To find the biaxial strain in the (100) plane at which ScTaPb2O6 (Amm2) had a minimum direct gap of 2.83 eV, within 0.01 eV, a series of PBE calculations was run in VASP. Runs were possible at 0, +1.5, +3 and +4.5 % and at no intermediate or further settings.

At +4.5 %, the first run gave 2.78 eV. At the outermost setting the value was too low. This left the settings on one side only, and of these +1.5 % was taken next. It gave 2.88 eV. A straight line through the last two runs reached the target at about +3.0 %. The nearest available setting was +3 %, which gave 2.83 eV. This was within the tolerance, and the search ended there.